We look for the biaxial strain in the (0001) plane at which the band gap of BaCa2F6 (P-3m1) equals 6.806 eV, allowing a tolerance of 0.005 eV. The answer comes from calculations with AM05 in SIESTA. The crystal structures were relaxed beforehand with PBEsol, a different method from the one used for the values here. The data set covers the settings -1.6, -0.8, 0, +0.8 and +1.6 % and no others.

The search starts at −1.6 %, and the value there is 6.883 eV. The search began at one boundary of the settings, where the value proved too high. Moving to the only side left, it tries 0 % and finds 6.843 eV. A straight line through the last two runs reaches the target at about +1.48 %. The nearest available setting is +1.6 %, which gives 6.792 eV. From the last two runs, a linear estimate places the target at roughly +1.16 %. The next run is at +0.8 %, the closest available setting, and yields 6.819 eV. No available setting meets the target. Of the neighbouring settings +0.8 % and +1.6 %, whose results bracket 6.806 eV, neither is close enough, and +0.8 % comes nearest with 6.819 eV. Linear interpolation between them puts the target at about +1.19 %.